Task: find the biaxial strain in the (111) plane that brings the density of AlN (zinc blende) to 3.15 g/cm³ (tolerance 0.01 g/cm³). Method: PBE+D3(BJ)-ATM, program: the unnamed code. Only the following settings are available for calculation: -2, -1, 0, +1 and +2 %.

First run: 0 %, result 3.25 g/cm³. With the value too high, the next setting is chosen on the side indicated by physics: stretching a crystal usually lowers its density. This gives +1 %, with the result 3.20 g/cm³. Fitting a straight line to the last two runs gives roughly +2.0 %. The closest setting is +2 %, where the value is 3.15 g/cm³. The result lies within the tolerance, and the search stops here, after three runs.